We look among 11 crystals of three elements for one whose band gap is 5.69 eV, to within 0.20 eV. Each candidate is calculated separately with GLLB-SC in GPAW. Before these calculations, the structures had been relaxed with r2SCAN+D3(BJ).

Each candidate with its mean atomic mass, which we already have:

| candidate | structure | mean atomic mass (u) |
|---|---|---|
| ZrSn2S6 | C2/m | 58 |
| WMoSe4 | P-6m2 | 99 |
| MgCd2Cl6 | P-31m | 51 |
| Mo4Se7S | Pm | 81 |
| SiSeS | Ima2 | 46 |
| TeH2O3 | P1 | 30 |
| SnSeS | Pc | 77 |
| BPS4 | I222 | 28 |
| MoTeSe | P6_3mc | 101 |
| MoSeS | P-6m2 | 69 |
| BiSCl | Pnma | 92 |

Earlier results on crystals of three elements link the two properties. Where the mean atomic mass is higher, the band gap is mostly smaller, and this guides which candidate to try.

The first crystal calculated is WMoSe4. Result: 1.41 eV. Below target. Next is TeH2O3, with a lower mean atomic mass of 30 u. Result: 5.71 eV. This crystal meets the condition, and the search ends here.